The search covers 9 crystals that contain phosphorus, with a target transverse speed of sound of 4.004 km/s and a tolerance of 0.070 km/s. Calculations are made with rev-vdW-DF2 in CP2K 2026.2, one candidate at a time.

From previous calculations, the mean nearest-neighbour distance is available for each candidate. These values are given below.

| candidate | structure | mean nearest-neighbour distance (Å) |
|---|---|---|
| Al3AsP2 | I-4m2 | 2.40 |
| BaPd2P2 | I4/mmm | 2.65 |
| AlP | wurtzite | 2.38 |
| Al2In2SbP3 | Amm2 | 2.49 |
| K2CuPCl6 | Fm-3m | 2.65 |
| In2BP3 | I-4m2 | 2.33 |
| RuAsP | Pmn2_1 | 2.36 |
| K2Pb2SbP | P3m1 | 3.06 |
| KSnP | P6_3mc | 2.86 |

Among crystals that contain phosphorus, a larger mean nearest-neighbour distance has mostly been found together with a lower transverse speed of sound in earlier calculations, and the search is guided accordingly.

K2Pb2SbP is calculated first, giving 1.568 km/s.

The result is too low. Al3AsP2, whose mean nearest-neighbour distance is smaller at 2.40 Å, follows and gives 4.000 km/s.

The crystal sought is thus identified after two runs.